The task is to find, among 9 crystals of space group R3m that contain selenium, a crystal with a band gap of 0.388 eV, within 0.050 eV. The band gap is computed for one candidate after another, using PBE+D4 in CP2K. The crystal structures were relaxed beforehand with PBEsol. The following table lists the mean atomic mass of each candidate, which is known beforehand.

| candidate | mean atomic mass (u) |
|---|---|
| ZnHgSeS | 94.25 |
| KSe3I | 80.58 |
| Tl8Te2SeC4S | 128.08 |
| ZnSe | 72.18 |
| Zn2Hg2TeSe2S | 106.19 |
| Zn5SeS4 | 53.41 |
| ZnHgTeSe | 118.14 |
| MgCd4Te2Se3 | 96.61 |
| ZnCdSe2 | 83.93 |

Earlier results give us a guide for crystals of space group R3m that contain selenium. In them, the mean atomic mass and the band gap mostly move in opposite directions. So a higher mean atomic mass points to a smaller band gap.

The first candidate is KSe3I. Its band gap comes out as 0.817 eV.

The last result lies above the target. We pick MgCd4Te2Se3, since its mean atomic mass of 96.61 u is higher. Its result is 0.394 eV.

The tolerance is met. We have found the crystal after two runs.